At which shear strain ε_xy does the energy above the undeformed crystal of BaZrO3 (cubic perovskite) reach 2.9 meV/atom, within 0.3 meV/atom? To answer this I ran calculations with PBEsol in the unnamed plane-wave code. The calculations can only be carried out at +0.33, +0.67, +1, +1.33, +1.67 and +2 %, so the answer is limited to these settings.

A first run at +0.33 % gave a value of 0.1 meV/atom. It is known that the energy rises as the crystal is deformed further. As the value was too low, the next run used +1 %, and the result was 1.5 meV/atom. The direction was right, though the step was too small. A run further on, at +1.33 %, gave 2.7 meV/atom. With this result the target is met within the tolerance, after three runs.